Crystals with the cubic perovskite structure that contain oxygen: screening by band gap

Which of 9 crystals with the cubic perovskite structure that contain oxygen has a band gap of 1.9 eV, within 0.2 eV? To answer this, the band gap is computed for each candidate in turn, with r2SCAN+rVV10 in VASP 6.6.1. Structural relaxation preceded these calculations and was performed with PBE.

For each candidate, the mean atomic mass is known in advance. The values are:

| candidate | mean atomic mass (u) |
|---|---|
| SrNbO3 | 45.70 |
| SrTiO3 | 36.70 |
| EuTiO3 | 49.56 |
| LaTiO3 | 46.95 |
| LaFeO3 | 48.55 |
| CdTiO3 | 41.65 |
| SrZrO3 | 45.37 |
| LaAlO3 | 42.78 |
| SrRuO3 | 47.34 |

The choice was guided by a trend found in earlier results for crystals with the cubic perovskite structure that contain oxygen: where the mean atomic mass is higher, the band gap is mostly smaller.

The search begins with LaFeO3, which gives 0.0 eV. The value falls short of the target. The next candidate therefore has a lower mean atomic mass: CdTiO3, at 41.65 u, which gives 0.5 eV. To raise the result, a candidate with a lower mean atomic mass is selected: SrTiO3 (36.70 u), giving 2.2 eV. Within the set of candidates, the search produced no match. According to the results and the rule governing the search, a mean atomic mass between 36.70 u and 41.65 u would be required. No untried candidate has a value in this interval. The result closest to it was 2.2 eV, for SrTiO3.